One candidate at a time, the minimum optical phonon frequency is calculated with LDA in SIESTA until one of 11 crystals of space group P-4m2 gives 25.7 cm⁻¹ within 5.0 cm⁻¹.

Candidates and their mean nearest-neighbour distance from prior calculations:

```
candidate	mean nearest-neighbour distance (Å)
Pd2NCl	2.0990
AlSbAs2	2.5394
Ge3C	2.1580
ScGaN2	1.9938
GePbC2	2.0749
YGaN2	2.0549
CdCuO2	2.0020
ZnPbTe2	2.7709
GeSnPb2	2.7866
GaAlSb2	2.6423
CdCoO2	1.9795
```

Earlier results for crystals of space group P-4m2 show that a larger mean nearest-neighbour distance mostly goes with a lower minimum optical phonon frequency. This guides the choice of the next candidate.

For CdCoO2, calculated first, the result is 90.6 cm⁻¹. A larger mean nearest-neighbour distance should lower the result. Candidate AlSbAs2 (2.5394 Å) gives 38.5 cm⁻¹. A linear estimate through the last two points gives a mean nearest-neighbour distance of about 2.6770 Å. Candidate GaAlSb2 (2.6423 Å) is nearest and gives 58.0 cm⁻¹. Against the rule of thumb, GaAlSb2 lands further from the target. The mean nearest-neighbour distance alone does not decide the result. Since the value is above the target, GeSnPb2 follows, with its larger mean nearest-neighbour distance of 2.7866 Å. It gives 22.6 cm⁻¹. This crystal is the one sought. Search complete.